### Tuning the transverse strain of Sn3SeS5 (P3m1) through the strain along [0001] under uniaxial stress

To find out at which strain along [0001] under uniaxial stress the transverse strain of Sn3SeS5 (P3m1) equals -0.16 % to within 0.04 %, a series of PBE+D3(BJ) calculations was run in CP2K. Only the settings -3, -1.5, +1.5 and +3 % were available for the runs.

A first run was made at -1.5 % and gave 0.20 %.

It is known that a crystal that is stretched in one direction usually shrinks across it. As the current value was too high, this pointed towards +1.5 %, and that run returned -0.16 %.

As this falls within the allowed deviation from -0.16 %, the search stopped here, having taken two runs in total.